### CaMgGe (half-Heusler): finding the share of Mg replaced by Pb that gives a chosen density

Which share of Mg replaced by Pb puts the density of CaMgGe (half-Heusler) at 4.357 g/cm³, within 0.100 g/cm³? Calculations with PBE in SIESTA settle it. Runs are only available at 0, 25, 50, 75 and 100 %.

The first run, at 25 %, gives 3.673 g/cm³.
That falls short, and the direction isn't clear from one run. At 0 % I get 2.881 g/cm³.
The last two runs, joined by a straight line, put the target near 47 %. The closest available, 50 %, gives 4.393 g/cm³.
This is within the tolerance, and the search is done.